### Searching films that contain tungsten for a given density of states near the Fermi level

The task is to find, among 9 films that contain tungsten, one whose density of states near the Fermi level is 0.60 states/eV per atom within 0.03 states/eV per atom. The density of states near the Fermi level comes from LDA calculations in VASP, run for one candidate at a time.

The table lists the mean nearest-neighbour distance for each candidate, as obtained in earlier calculations.

| candidate | crystal structure | film | mean nearest-neighbour distance (Å) |
|---|---|---|---|
| W2MoSi5Ge(010) | Fmm2 | 20.4 Å | 2.550 |
| WSi2(001) | I4/mmm | 7.8 Å | 2.536 |
| WP2(010) | Cmc2_1 | 16.6 Å | 2.265 |
| NbW(100) | Cmmm | 11.2 Å | 2.685 |
| WP(100) | Pnma | 8.5 Å | 2.425 |
| W3Mo(010) | Cmmm | 4.4 Å | 2.574 |
| TaV2W3(010) | Cmmm | 8.9 Å | 2.617 |
| Al2W(100) | Cmmm | 3.7 Å | 2.596 |
| Al5W(10-10) | P6_322 | 8.4 Å | 2.638 |

Among films that contain tungsten, a larger mean nearest-neighbour distance has mostly gone with a higher density of states near the Fermi level in earlier results, so the next candidate is chosen accordingly.

The search begins with WP2(010), which gives 0.32 states/eV per atom.

The last result lies below the target. Going to a larger mean nearest-neighbour distance, the choice is WP(100) with 2.425 Å, giving 0.54 states/eV per atom.

To bring the value up, the next candidate has a larger mean nearest-neighbour distance: WSi2(001) (2.536 Å). The result is 0.61 states/eV per atom.

That result is within the tolerance of the target, so this is the crystal the search was after.